### Tuning the minimum direct gap of Ag6BiSbSe6 (R3) by shear strain between [11-20] and [1-100]

Problem: for Ag6BiSbSe6 (R3), which shear strain between [11-20] and [1-100] brings the minimum direct gap to 1.240 eV within 0.003 eV? Each trial is an RPBE calculation in PySCF. A separate method, PBE, was used to relax the structures first. The search is restricted to 0, +1.5, +3 and +4.5 %, since no other settings can be run.

Run 1, at 0 %, gives 1.249 eV.

Since the first run sat at the end of the range and came out too high, the search can move in one direction only. Step: +1.5 %, giving 1.248 eV.

Not far enough yet. The next run, further along at +3 %, gives 1.240 eV.

This is within the tolerance, and the search stops here, after three runs.